This search aimed to find the biaxial strain in the (001) plane that brings the volume per atom of InWO4 (Cmmm) to 11.937 Å³, within 0.020 Å³. All runs used LDA in VASP 6.6.1. Calculations could be set up at 0, +1, +2 and +3 % and at no other settings.

The search began at 0 %. The result was 11.815 Å³. Because stretching a crystal usually gives it more volume and the last result was too low, the next setting followed directly: +2 %. Its run gave 12.067 Å³. From a linear estimate through the last two runs, the target lay at about +1.0 %. We ran the nearest available setting, +1 %, and got 11.936 Å³. That result met the target of 11.937 Å³, and no further runs were made.